Finding the pressure that gives BaNaNbBiO6 (F-43m) the wanted change in volume per atom

We look for the pressure that gives BaNaNbBiO6 (F-43m) a change in volume per atom of -3.648 %, within 0.500 %, using PBEsol calculations in Quantum ESPRESSO 7.5. The settings that can be run are 4, 8, 12 and 16 GPa, and nothing in between.

Starting at 8 GPa, the result is -4.987 %. The value is too low. One run alone does not tell the direction, so we try 12 GPa next and get -7.016 %. A straight line through the last two runs reaches the target at about 5.4 GPa. The nearest available setting is 4 GPa, which gives -2.677 %. Since -3.648 % lies between the results for the adjacent settings 4 GPa and 8 GPa, and neither is within the tolerance, no available setting fits. The best we can report is 4 GPa, giving -2.677 %. Linear interpolation between the two suggests about 5.7 GPa.

All the runs from this section are collected in the following table, in the order they were carried out.

```
pressure (GPa)	change in volume (%)
8	-4.987
12	-7.016
4	-2.677
```